### Finding a crystal with a given band gap among crystals of space group P1

Here is a search problem. Which of these 12 crystals of space group P1 has a band gap of 1.9 eV to within 0.1 eV? We answer it with Quantum ESPRESSO at the PBEsol level, one candidate after another. From earlier calculations we already know the formation energy of every candidate:

<table>
<tr><th>candidate</th><th>formation energy (eV/atom)</th></tr>
<tr><td>Na2Ga2SiGe3O12</td><td>-2.01</td></tr>
<tr><td>ZrTiV2O8</td><td>-2.83</td></tr>
<tr><td>AlIn4SbAs3P</td><td>-0.21</td></tr>
<tr><td>ZrTi2Si3O12</td><td>-2.98</td></tr>
<tr><td>Ta2SbAsO8</td><td>-2.18</td></tr>
<tr><td>In12BiSb2As3P6</td><td>-0.12</td></tr>
<tr><td>Al3GaIn8P12</td><td>-0.30</td></tr>
<tr><td>Al2TeSe2</td><td>-0.65</td></tr>
<tr><td>AlGa5As4P2</td><td>-0.36</td></tr>
<tr><td>Si6Ge3Sn2C</td><td>0.19</td></tr>
<tr><td>Sn6TeSe3S4</td><td>-0.38</td></tr>
<tr><td>Hg4Te2SeS</td><td>-0.14</td></tr>
</table>

For crystals of space group P1, earlier results show the formation energy and the band gap mostly moving in opposite directions, so a higher formation energy suggests a smaller band gap. That guides our choice.

As a first try we take Na2Ga2SiGe3O12. The calculated band gap is 3.2 eV. Since the result exceeds the target, the next candidate has a higher formation energy. This is Al2TeSe2 (-0.65 eV/atom), which gives 1.9 eV. This crystal meets the target, and we have found it after two runs.